The task: find the thickness of a hydrogen-capped film with (311) faces at which Si (diamond) has an ionisation energy of 5.000 eV, give or take 0.020 eV. Calculations with N12, run in VASP 6.6.1, will answer it. For this question, the allowed settings are 6.6, 9.8, 13.1 and 16.4 Å. A run at any other setting is not possible.

As a first run, we take 13.1 Å. This gives 4.635 eV.

Since the result is too low and a single run cannot show the direction, we try 6.6 Å next, which gives 5.007 eV. This result is close enough to the target of 5.000 eV, and the search stops here after two runs.